We screen 15 crystals of three elements for an effective electron mass of 0.574 mₑ, with a tolerance of 0.030 mₑ. Each calculation uses BLYP in SIESTA and treats a single candidate. For each candidate, the minimum direct gap is known from previous calculations. These values are shown below.

\begin{tabular}{lrr}
\hline
candidate & structure & minimum direct gap (eV) \\
\hline
Al4AsP3 & R3m & 2.31 \\
K2SiF6 & Fm-3m & 7.28 \\
Hf4SeS7 & R3m & 0.63 \\
SiGeO4 & Cc & 3.97 \\
Li2AgH3 & C2/m & 1.53 \\
HfSi2O6 & C222 & 5.14 \\
Al2BN3 & P6\_3mc & 4.42 \\
Ga4GeO8 & C2/m & 1.49 \\
Zr4SeS7 & R3m & 0.44 \\
Be4CdS5 & R3m & 1.75 \\
MgZrN2 & P3m1 & 2.97 \\
V2CdO6 & C2/m & 2.39 \\
SrZrO3 & I4/mcm & 3.59 \\
LiMgP & P4/nmm & 1.99 \\
B3PN2 & Imm2 & 1.32 \\
\hline
\end{tabular}

Among crystals of three elements, those with a larger minimum direct gap mostly have a larger effective electron mass, according to earlier results. The search uses this trend.

Our first candidate, Zr4SeS7, yields 0.333 mₑ. The result undershoots. A larger minimum direct gap should help, so we take B3PN2 (1.32 eV). It returns 0.366 mₑ. A linear estimate from the last two results suggests a minimum direct gap near 6.87 eV. The closest remaining candidate is K2SiF6, with 7.28 eV. Its result is 0.554 mₑ. It matches 0.574 mₑ within the tolerance. The search ends after three runs.